Screening crystals of space group F-43m for a target density of states near the Fermi level

We want to find, among 13 crystals of space group F-43m, one whose density of states near the Fermi level is 0.54 states/eV per atom to within 0.01 states/eV per atom. Each candidate is calculated in turn with PW91 in SIESTA. Earlier calculations already give the volume per atom of each candidate, as listed in the table below.

\begin{tabular}{lr}
\hline
candidate & volume per atom (Å³) \\
\hline
ScZnAlPd & 16.261 \\
LuZnAlPd & 17.378 \\
MgCdAuSn & 21.824 \\
LiMgAuSn & 18.928 \\
NiCuPdSn & 14.890 \\
AlNiCuAu & 13.854 \\
InNiCuPd & 14.821 \\
AlNiCuAg & 13.774 \\
Li2InNi & 15.011 \\
Nb2AlCo & 15.601 \\
GaNiCuPd & 13.133 \\
Li2InPd & 16.656 \\
AlNiCuPt & 13.239 \\
\hline
\end{tabular}

Since earlier results for crystals of space group F-43m show that those with a larger volume per atom mostly have a lower density of states near the Fermi level, we let the volume per atom guide which candidate comes next.

Starting with AlNiCuAu, the density of states near the Fermi level is 0.44 states/eV per atom. Below target. The next choice is GaNiCuPd, with a smaller volume per atom of 13.133 Å³. Its result is 0.54 states/eV per atom. Since the result agrees with the target value, 0.54 states/eV per atom, within the tolerance, this is the crystal we wanted.